I ran PBE+D3(BJ) in VASP to find the share of Hf replaced by Ta at which ZrHfS4 (P-3m1) reaches a mean nearest-neighbour distance of 2.547 Å. The tolerance was 0.002 Å. The runs are limited to 0, 25, 50, 75 and 100 %.

At 50 %, the first result is 2.528 Å. That is too low. One run doesn't show which way to go, so I made a second one at 25 %. It gives 2.537 Å. The direction was right, the distance too short. The next run, at 0 %, gives 2.546 Å. That is close enough to the target of 2.547 Å, and I stopped there.